# Candidates for a target band gap among crystals of three elements

Sought: a crystal, out of 10 crystals of three elements, whose band gap is within 0.10 eV of 1.39 eV. Method: PBE. Program: GPAW. One candidate per run.

Table: formation energy of the candidates, from earlier calculations.

| candidate | formation energy (eV/atom) |
|---|---|
| TiSiGe (Fdd2) | -0.46 |
| VMoC2 (Pmma) | -0.10 |
| GeSnC14 (Amm2) | 0.85 |
| NaAuSe (P4/nmm) | -0.46 |
| MgZn2Te3 (Pmm2) | -0.59 |
| InP3O9 (Cc) | -1.99 |
| NbVC2 (Fd-3m) | -0.51 |
| TaAlO4 (Cmc2_1) | -2.67 |
| HfSnS4 (Pc) | -0.81 |
| MnFePd6 (P4/mmm) | -0.17 |

Earlier results for crystals of three elements show that those with a higher formation energy mostly have a smaller band gap. This guides the choice of candidates.

1. Run 1: TaAlO4, band gap 3.34 eV.
2. Too high. Moving to a higher formation energy, InP3O9 (-1.99 eV/atom) is calculated next and gives 4.41 eV.
3. The rule fails for InP3O9, whose result is further from the target. The formation energy is not all that counts. Since the result exceeds the target, the search turns to VMoC2, whose formation energy is higher, at -0.10 eV/atom. Its result is 0.00 eV.
4. From the last two results, a linear estimate places the target at a formation energy of about -0.70 eV/atom. The candidate nearest to this is MgZn2Te3, with a formation energy of -0.59 eV/atom. It gives 1.35 eV.

This meets the target within the tolerance, and the search among the crystals ends here.